At what biaxial strain in the (0001) plane does the density of ZnTe (wurtzite) reach 5.624 g/cm³, to within 0.006 g/cm³? Calculations with MACE-MPA-0+D3(BJ) in MACE answer the question. Any answer has to come from a short list, since runs are available at -0.5, 0, +0.5 and +1 % and nowhere in between.

A first calculation at +1 % comes out at 5.507 g/cm³. Because stretching a crystal usually lowers its density, a value that is too low points towards 0 %. Running that setting yields 5.583 g/cm³. On a straight line through the last two points, the target falls at about −0.54 %. The closest setting we can use is −0.5 %, and it yields 5.621 g/cm³. This falls within the tolerance of the target, and the search ends after three runs.